Calculations with PBE in VASP determine the share of Ge replaced by Sn at which the density of SiGe3O8 (P2/m) comes to 6.228 g/cm³, within 0.030 g/cm³. Calculations are available only at 0, 33.3, 66.7 and 100 %.

A first run at 0 % yields 5.559 g/cm³. Since the first run, at an extreme setting, came out too low, only the settings on one side remain. Setting 33.3 % follows and gives 5.822 g/cm³. The last two runs, joined by a straight line, reach the target at about 85 %. The run at 100 %, the nearest setting, yields 6.210 g/cm³. This meets the target within the tolerance, and no further runs are needed.